Target: a mean nearest-neighbour distance of 2.492 Å ± 0.001 Å for Ca3SiO (Imma). The setting varied is share of Si replaced by Ge, and each run is a PBE+D3(BJ) calculation in CP2K. The available settings are limited to 0, 25, 50, 75 and 100 %.

The search begins at 25 %, which yields 2.495 Å. Too high so far. To establish the direction, a second point is taken at 0 %, which yields 2.491 Å. The result falls within the tolerance, which completes the search. By interpolation, the value of exactly 2.492 Å corresponds to roughly 6.2 %.